Candidates: 10 crystals of three elements. Target minimum direct gap: 3.89 eV, within 0.10 eV. Method: LAK in VASP, one candidate at a time. These calculations start from structures relaxed with r2SCAN. Each candidate's mean atomic mass is listed below. No calculation is needed for it.

```
candidate,structure,mean atomic mass (u)
HfSnO4,Cmmm,60.20
Ag2PdO2,Immm,70.83
YAsO4,I4_1/a,37.97
ZnHgSe2,Cm,105.98
Ba3NiO4,I4/mmm,66.83
GaIn4As5,R3m,90.36
GaInN2,Pna2_1,53.14
HfPbO3,Imma,86.74
ZrSi3O8,Immm,25.29
Ca5Ga2As6,Pbam,60.72
```

Earlier results cover crystals of three elements. In these, the minimum direct gap is mostly smaller where the mean atomic mass is higher. The search uses this as a guide. The search starts with HfPbO3. The result is 2.97 eV. This undershoots. The search turns to Ag2PdO2, whose mean atomic mass is lower at 70.83 u. The result is 1.31 eV. Against expectation, Ag2PdO2 moved the result away from the target. The mean atomic mass does not explain everything. To raise the result, we choose a crystal with a lower mean atomic mass, ZrSi3O8 at 25.29 u, which gives 3.92 eV. This crystal meets the target of 3.89 eV. The search stops.